This section determines the biaxial strain in the (11-20) plane for which Sr3ZrTi2O9 (P-3m1) has a density of 5.09 g/cm³, with a tolerance of 0.01 g/cm³. The calculations were done with LAMMPS 22 Jul 2025 at the rigid-ion Morse level. Runs are limited to -1.5, -0.75, 0, +0.75 and +1.5 %.

The first run, at +1.5 %, gives 5.04 g/cm³.

The last value is too low. Because stretching a crystal usually lowers its density, the search moves to +0.75 %. The result there is 5.09 g/cm³. The target is reached at +0.75 % (5.09 g/cm³), after two runs.